### Share of Zn replaced by Mg as a control on the effective electron mass of Zn3CdO4 (Pm)

This section traces a search for the share of Zn replaced by Mg at which the effective electron mass of Zn3CdO4 (Pm) equals 0.09 mₑ, within 0.01 mₑ, based on PBEsol calculations performed in SIESTA 5.4.2. Calculations are available only at the following settings: 0, 33.3, 66.7 and 100 %.

Starting at 100 %, the result is 0.28 mₑ.
Starting from an end setting, the search obtained a value above the target, so only settings on the opposite side remain under consideration. Of these, 66.7 % is taken next and gives 0.24 mₑ.
The value approached the target but did not reach it. Moving on to 33.3 %, the result is 0.17 mₑ.
The change was in the right direction but too small, so we go on to 0 % and obtain 0.09 mₑ.
This meets the target of 0.09 mₑ within the tolerance, which concludes the search after four runs.